Calculations with PBEsol in VASP are used to answer one question: at which share of Si replaced by Ge does SiC (zinc blende) reach a lattice parameter a of 4.567 Å, within 0.010 Å? Only a fixed set of settings can be run: 0, 25, 50, 75 and 100 %.

A first calculation at 25 % gives 4.409 Å. We are below the target so far. To learn which way to go, we calculate at 75 % as well, which gives 4.512 Å. The change helped, yet the target is still ahead. The next run, at 100 %, yields 4.564 Å. This meets the target of 4.567 Å within the tolerance. The search took three runs.

The runs described so far are gathered below. Each row is one run, listed in the order in which it was made.

```
share replaced (%)  a (Å)
25                  4.409
75                  4.512
100                 4.564
```